# Target formation energy among crystals of space group Cc

Goal: a formation energy of -0.7072 eV/atom, within 0.0700 eV/atom, among 14 crystals of space group Cc. One candidate per run, calculated with PBEsol in the unnamed plane-wave code.

Each candidate's mean nearest-neighbour distance, as obtained in earlier calculations, is given here.

| candidate | mean nearest-neighbour distance (Å) |
|---|---|
| TiSiN2O | 1.710 |
| Ca2MgTe3 | 2.872 |
| In2SeS2 | 2.489 |
| TiGeP2O | 1.992 |
| CuGe2As3 | 2.363 |
| AgHgAsO3 | 1.926 |
| GaIn2AsP2 | 2.439 |
| SiSnN2O | 1.739 |
| AlGaO3 | 1.745 |
| CdPbAsP | 2.584 |
| HfSiN2O | 1.725 |
| MgZnTeSe | 2.530 |
| CdAg2SnTe3S | 2.594 |
| ZrSiN2O | 1.730 |

For crystals of space group Cc, the formation energy is mostly higher where the mean nearest-neighbour distance is larger, according to earlier results. The next candidate is chosen on this basis.

The first candidate is In2SeS2, with a formation energy of -0.5423 eV/atom. To lower the result, CuGe2As3 is tried, with a smaller mean nearest-neighbour distance of 2.363 Å. It gives -0.0128 eV/atom. CuGe2As3 runs against the heuristic: its result lies further from the target. Other factors than mean nearest-neighbour distance matter, so the search continues. Next, with a smaller mean nearest-neighbour distance: TiGeP2O (1.992 Å), giving -0.7163 eV/atom. The search stops here, since this crystal matches -0.7072 eV/atom.